The density of states near the Fermi level of crystals that contain nickel and the search for a given value

Among 9 crystals that contain nickel, I looked for one with a density of states near the Fermi level of 0.185 states/eV per atom, within 0.010 states/eV per atom, calculating the density of states near the Fermi level with RPBE in Elk for one candidate at a time. Before these calculations, the structures were relaxed with PBE. Below is the mean atomic mass of every candidate, which did not need to be calculated:

```
candidate    structure  mean atomic mass (u)
NiPb2             Pnnm                 157.7
NiSb         NiAs type                  90.2
NiSb       zinc blende                  90.2
NiSb2             Pnnm                 100.7
CoNiSn2           Pnnm                  88.8
Al2NiRh         P4/mmm                  53.9
CoNiSi2         Pmn2_1                  43.4
AlNi         CsCl type                  42.8
CoNiSi4         P4/mmm                  38.3
```

To choose the next candidate, I relied on earlier results for crystals that contain nickel: those with a higher mean atomic mass mostly show a higher density of states near the Fermi level.

The first candidate was NiSb (zinc blende), for which the density of states near the Fermi level came out as 0.856 states/eV per atom.

Since this exceeds the target, I turned to a crystal with a lower mean atomic mass, namely CoNiSi4 (38.3 u), and obtained 0.186 states/eV per atom.

This crystal is therefore the one sought, found after two runs.